### Matching a required lattice parameter a within a set of crystals of space group P-3m1 that contain oxygen

For 11 crystals of space group P-3m1 that contain oxygen, the lattice parameter a is calculated with WC in Quantum ESPRESSO 7.5, candidate by candidate, until one reaches 2.8953 Å within 0.0300 Å.

For all candidates, the mean atomic mass is known beforehand:

```
candidate  mean atomic mass (u)
La2O3                      65.2
Sr3SeO2                    62.3
Ca3SeO2                    38.5
Ba3SeO2                    87.2
Y2O3                       45.2
GaInCu2O4                  47.0
ScGaCu2O4                  38.2
Cd3SeO2                    74.7
Lu2O3                      79.6
AlGaCu2O4                  36.0
AlInCu2O4                  41.6
```

In crystals of space group P-3m1 that contain oxygen, the lattice parameter a is mostly larger when the mean atomic mass is higher, as earlier results show. The search uses this trend to pick candidates.

1. Calculation of Ba3SeO2 comes first and gives 4.1089 Å.
2. Too high. The next candidate, ScGaCu2O4, has a lower mean atomic mass of 38.2 u and gives 3.0869 Å.
3. With the value too high, AlGaCu2O4 follows, with a lower mean atomic mass of 36.0 u. It yields 2.9129 Å.

That is within the tolerance, which ends the search with this crystal.